This search finds the biaxial strain in the (010) plane that brings the in-plane stress of B6PN5 (Cm) to −6.471 GPa, with a tolerance of 1.000 GPa. All runs were done with MACE-MPA-0 in MACE. Keep in mind that the calculations are available at -2, -1, +1 and +2 % and at no other settings.

At −2 %, the result is −13.708 GPa. At this point the result is too low. It is known that more stretching needs more tensile stress. Following that, the next run uses +1 %, and the value there is 6.578 GPa. From a linear estimate through the last two points, the target should be reached at roughly −0.9 %. Running at the nearest setting, −1 %, gives −6.749 GPa. That meets the target within the tolerance, which ends the search after three runs.